## On the biaxial strain in the (001) plane at which Ca2FeClO3 (P4/nmm) attains a set in-plane stress

The search concerns Ca2FeClO3 (P4/nmm): which biaxial strain in the (001) plane gives an in-plane stress of -2.84 GPa, within 0.30 GPa? It is carried out with PBEsol in VASP 6.6.1. Calculations are possible at -2, -1, +1 and +2 % and at no other setting.

First, -1 % is tried, giving -1.46 GPa.

The value so far is too high. Since more stretching needs more tensile stress, -2 % was run next. It gave -2.80 GPa.

The target is reached within the tolerance, and the search is stopped.